**Finding the strain along [0001] under uniaxial stress that gives B2SbAs (R3m) a target uniaxial stress**

This workflow looks for the strain along [0001] under uniaxial stress that brings the uniaxial stress of B2SbAs (R3m) to -2.9 GPa, with a tolerance of 0.6 GPa. The calculations use PBEsol in VASP 6.6.1. Runs are available only at the following settings: -2, -1, +1 and +2 %.

The first run, at +2 %, gives 5.4 GPa.
So far the value is too high. It is known that more stretching needs more tensile stress, and this points to -1 % as the next setting. The run there returns -2.8 GPa.
That is close enough to the target of -2.9 GPa, and the search stops after two runs.